This entry determines, by revPBE calculations in SIESTA, the pressure at which RbZr2InO6 (I-42m) attains a minimum direct gap of 1.50 eV within 0.01 eV. I can only run calculations at the following settings: 0, 2, 4 and 6 GPa.

The run at 6 GPa comes first and gives 1.69 eV. The first run used a setting at one end of the available range, and its result was too high. Only the settings on one side of it are left, so I run 4 GPa next. It gives 1.63 eV. A linear estimate from the last two runs puts the target near −0.3 GPa. I run at 0 GPa, the closest available setting, and get 1.51 eV. This meets the target of 1.50 eV within the tolerance, so no further run is needed.